We want to find the strain along [110] under uniaxial stress at which MgO (rock salt) attains a mean nearest-neighbour distance of 2.1056 Å, to within 0.0010 Å. This is done with a series of calculations using rigid-ion Morse in LAMMPS 22 Jul 2025. The settings available for the runs are limited to 0, +1.2, +2.4 and +3.6 %.

The search opens with a run at 0 %, and the result is 2.1201 Å. An extreme setting was used for the first run, and the value it produced is too high. This leaves settings on one side only, and the natural next step is +2.4 %. That run gives 2.1054 Å. With this result inside the tolerance, the search stops, having taken two runs in total. By interpolating between the results, we estimate that 2.1056 Å exactly would correspond to about +2.37 %.